Here the task is to find the strain along [001] under uniaxial stress that brings the volume per atom of SnPbO3 (Amm2) to 14.292 Å³, with a tolerance of 0.010 Å³. The runs are done with PBE in VASP. Runs are possible at -3, -2, -1 and 0 %, and at no other settings.

At 0 % I obtain 14.368 Å³. Since the value is too high and stretching a crystal usually gives it more volume, I shift to -2 %. The result there is 14.216 Å³. A straight line through the last two runs reaches the target at about -1.0 %. The nearest setting available is -1 %, which gives 14.291 Å³. This is close enough to the target of 14.292 Å³, and the search ends after three runs.

For reference, here are all of these runs in the order I carried them out.

```
strain (%)  volume per atom (Å³)
0                         14.368
-2                        14.216
-1                        14.291
```